# Finding the strain along [11-20] under uniaxial stress that gives BN (P6_3/mmc) a desired mean nearest-neighbour distance

To find out which strain along [11-20] under uniaxial stress gives BN (P6_3/mmc) a mean nearest-neighbour distance of 1.4460 Å, within 0.0002 Å, we carry out a series of LDA calculations in SIESTA 5.4.2. Calculations are available only at the following settings: -2, -1, 0, +1 and +2 %.

The search opens with a run at −1 %, which gives 1.4370 Å.

With the result too low, we can rely on a simple physical fact: stretching a crystal usually moves its atoms apart. The setting that this suggests next is +1 %, and it gives 1.4455 Å.

That moved in the right direction without reaching the target. A run further on, at +2 %, gives 1.4460 Å.

This is close enough to 1.4460 Å to end the search, which took three runs in total.